In this example we search 15 crystals of three elements for one with a maximum zone-centre phonon frequency without LO shift of 282 cm⁻¹, within 20 cm⁻¹. Each candidate's maximum zone-centre phonon frequency without LO shift is calculated in turn with PBE+D3(BJ) in CP2K.

Before we begin, it helps to look at the bulk modulus of each candidate, known from earlier calculations.

```
candidate,structure,bulk modulus (GPa)
Al3SbAs2,I-4m2,65
InAlSb2,R3m,48
BiSbSe3,R3m,41
AlInP2,P-4m2,76
LaInTe3,P3m1,32
Al2AsP,Pmn2_1,80
Al2PN,P-4m2,122
Al4AsP3,P-43m,83
AlInS3,P6_3/mmc,84
SnPbI4,P2/m,14
TlSbO2,P4mm,38
LiAlTe2,R3m,33
Cd4Te3Se,P-43m,42
GeSn4C3,P-4m2,93
GaAlN2,P-4m2,188
```

Among crystals of three elements, a higher bulk modulus has mostly gone with a higher maximum zone-centre phonon frequency without LO shift in earlier results, and this helps us decide what to try next.

Our first calculation is for GaAlN2, and it gives 690 cm⁻¹.

The result is above the target, so the next candidate should have a lower bulk modulus. We choose AlInP2, with 76 GPa, and get 419 cm⁻¹.

Using a linear estimate from the last two results, the target should lie at a bulk modulus of about 19 GPa. The nearest candidate left is SnPbI4, at 14 GPa, which gives 133 cm⁻¹.

A linear estimate from the last two results suggests a bulk modulus of about 46 GPa. Among those left, InAlSb2 is nearest at 48 GPa. Its result is 312 cm⁻¹.

A straight line through the last two results puts the target at a bulk modulus of about 42 GPa. Of the crystals left, Cd4Te3Se comes nearest, with 42 GPa, and it gives 168 cm⁻¹.

It is worth pausing to see why we stop here. The guiding rule, together with what we have calculated, tells us that bulk modulus ought to lie between 42 GPa and 48 GPa. When we check the remaining candidates, none of them does. The best result we obtained was for InAlSb2, at 312 cm⁻¹, after five runs in all.